Search among crystals of space group Amm2 for a target maximum zone-centre phonon frequency without LO shift

This section searches 11 crystals of space group Amm2 for a maximum zone-centre phonon frequency without LO shift of 629.33 cm⁻¹ ± 10.00 cm⁻¹. Calculations use MACE-MPA-0 in MACE 0.3.16, one candidate at a time.

The mean nearest-neighbour distance of each candidate is known from earlier calculations:

```
candidate  mean nearest-neighbour distance (Å)
Hf3NbN2                                   2.21
Ta2CS                                     2.19
TiNbAl4                                   2.72
Ti4Ta4CN7                                 2.13
Zr2VCoH6                                  1.79
TaWSi2Ge2                                 2.67
Ti2SnPbO6                                 1.96
NiIrGe                                    2.38
Ta2WCN2                                   2.20
TaCr2CN2                                  2.08
Ta3W2N5                                   2.19
```

Among crystals of space group Amm2, a larger mean nearest-neighbour distance has mostly gone with a lower maximum zone-centre phonon frequency without LO shift in earlier results, and the search uses this.

TaCr2CN2 is calculated first. Result: 498.01 cm⁻¹. Since the value is below the target, Ti2SnPbO6 is chosen for its smaller mean nearest-neighbour distance (1.96 Å). Result: 620.35 cm⁻¹. The crystal sought has been found, after two runs.